Which of these 9 crystals of space group Pmmm that contain platinum reaches a density of 12.95 g/cm³ (within 0.10 g/cm³)? We check one candidate after another with AM05 calculations in VASP. We already have the mean atomic mass for each candidate, so we list it here:

| candidate | mean atomic mass (u) |
|---|---|
| InCuAgPt | 120 |
| AlAgPtRh | 108 |
| NbPtSi2 | 86 |
| MnFeNiPt | 91 |
| AlCuAgPt | 98 |
| TiPtSi2 | 75 |
| AlNiAgPt | 97 |
| MnNiPdPt | 104 |
| CuPt3 | 162 |

To choose among the candidates, we lean on earlier results for crystals of space group Pmmm that contain platinum. In those, a higher mean atomic mass mostly came with a higher density.

We start with AlAgPtRh, which gives 12.38 g/cm³. The result is below the target, so we move to a higher mean atomic mass and try InCuAgPt, at 120 u. It gives 12.74 g/cm³. To bring the value up, we choose a crystal with a higher mean atomic mass, namely CuPt3 (162 u). The result is 19.03 g/cm³. After three runs, the search ends without a hit. The results and the search rule point to a mean atomic mass between 120 u and 162 u for the crystal we are after, and no candidate left on the list sits there. Closest result: InCuAgPt, with 12.74 g/cm³.